## Picking one of the crystals of three elements by its Debye temperature

The search covers 16 crystals of three elements, looking for a Debye temperature of 687.85 K within 20.00 K. I calculated the Debye temperature for one candidate at a time, with MACE-MPA-0 in MACE.

Previous calculations provide the mean nearest-neighbour distance of all candidates, as follows:

```
candidate  structure  mean nearest-neighbour distance (Å)
ZrMnO3           R3c                               2.0963
TiGe2O6           C2                               1.7651
GdRu3Si2      P6/mmm                               2.5566
ScGa3O6        P-3m1                               1.9801
In4AsP3         R-3m                               2.7612
SrEu3O4        Pm-3m                               2.5600
Mg6CdO7         R-3m                               2.1448
Sc2Ti2S7        C2/m                               2.3489
Ni2PdPt         Pmmm                               2.6279
GeC3O8            C2                               1.4089
Ti3PtSi4        Amm2                               2.5507
Al2CuRh3      P4/mmm                               2.5642
Pt6SiGe3        C2/m                               2.5632
Ga2Ni6B        P-62m                               2.2552
NbBiO4          Cmmm                               2.0703
NbMo2N3        P-3m1                               2.1888
```

A helpful pattern from earlier work on crystals of three elements is that those with a larger mean nearest-neighbour distance mostly have a lower Debye temperature. We can use that to decide which candidate to try. I started with SrEu3O4, which gives 362.61 K. This is less than the target, which points toward a smaller mean nearest-neighbour distance. TiGe2O6, with 1.7651 Å, gives 318.41 K. The result for TiGe2O6 moved away from the target, against the rule of thumb, so the mean nearest-neighbour distance is not all that counts. The search goes on. Since the value falls short, the next candidate is GeC3O8, whose mean nearest-neighbour distance of 1.4089 Å is smaller. The result is 678.03 K. That is close enough to 687.85 K, so the search stops with this crystal.